The task was to find the strain along [100] under uniaxial stress that brought the density of GaIn2Sb2As (Pmn2_1) to 5.66 g/cm³, within 0.01 g/cm³. Each run was a PBEsol calculation done in VASP 6.6.1. We restricted ourselves to -1.2, 0, +1.2 and +2.4 %, because no calculations could be carried out at any other setting.

We started at 0 % and got 5.63 g/cm³. We were too low at this stage. Since stretching a crystal usually lowers its density, we moved to -1.2 %, on the side that should correct this. That run gave 5.66 g/cm³. That was close enough, and the search ended here.